To find which of 13 crystals that contain phosphorus has a bulk modulus of 70.32 GPa within 2.00 GPa, we run PET-MAD-S 1.6 calculations in UPET 0.3.1, one candidate at a time. The mean nearest-neighbour distance of every candidate is already known from earlier calculations. The table below collects these values.

| candidate | structure | mean nearest-neighbour distance (Å) |
|---|---|---|
| Al4In6SbAs8P | P1 | 2.527 |
| In8SbAsP6 | Cm | 2.573 |
| Sr2AuP | Heusler | 3.248 |
| In5SbAs3P | R3m | 2.633 |
| In4Sb2AsP | P222_1 | 2.669 |
| In4BiSbP2 | Pm | 2.663 |
| Rb2Na2PBr | P4mm | 3.076 |
| AlIn4SbAsP3 | Pm | 2.556 |
| Al7As6P | R3m | 2.439 |
| K2Ge2SbP | P3m1 | 2.844 |
| Al2PN | P-4m2 | 2.093 |
| Al5B2As5P2 | R3m | 2.272 |
| Ga7As6P | R3 | 2.424 |

Looking at earlier results for crystals that contain phosphorus, a larger mean nearest-neighbour distance usually comes with a lower bulk modulus. The search makes use of this.

The search opens with In4BiSbP2, and its bulk modulus is 50.66 GPa.

Too low, so a smaller mean nearest-neighbour distance is called for. The next choice is Al7As6P, at 2.439 Å, and it yields 69.52 GPa.

This crystal fits the target of 70.32 GPa, which ends the search.